Finding the strain along [001] under uniaxial stress at which ZrHf2NbO8 (Pmm2) reaches a given volume per atom

The target is a volume per atom of 11.24 Å³ for ZrHf2NbO8 (Pmm2), within 0.02 Å³, and the setting to find is the strain along [001] under uniaxial stress. The runs used MACE-MPA-0 in MACE. The available settings for runs are -1.2, 0, +1.2 and +2.4 %, and no others.

I started at 0 %, which gives 11.30 Å³. The value so far is too high. Since stretching a crystal usually gives it more volume, the next run was -1.2 %, which gave 11.20 Å³. Between the neighbouring settings -1.2 % and 0 %, the result crosses 11.24 Å³, but neither one is within the tolerance. So no available setting meets the target. The closest result is 11.20 Å³, from -1.2 %. Linear interpolation puts 11.24 Å³ at about -0.7 %.